Which of 8 crystals of space group P6_3mc has an electronic permittivity of 5.80, within 0.07? The electronic permittivity is calculated with r2SCAN+D3(BJ)-ATM in the unnamed code, one candidate at a time. Earlier calculations give the minimum direct gap of each candidate, listed in the table below.

```
candidate  minimum direct gap (eV)
GaS                            2.3
CaGaAsO                        2.3
CaInAsO                        1.3
GaSe                           1.5
CaAlAsO                        3.0
MgS                            4.2
AlS                            2.8
WTeSe                          1.4
```

Among crystals of space group P6_3mc, a larger minimum direct gap mostly goes with a lower electronic permittivity, according to earlier results. This helps us choose the next candidate. The first candidate is CaInAsO, and its electronic permittivity comes out as 7.02. We are above the target, so we move to WTeSe, with a larger minimum direct gap of 1.4 eV. Its result is 13.15. For WTeSe the result moved the wrong way. The minimum direct gap is a useful guide but not a complete one, so we continue. Since the value is too high, we look for a larger minimum direct gap. CaAlAsO, at 3.0 eV, gives 5.79. That matches the target of 5.80, and the search is complete.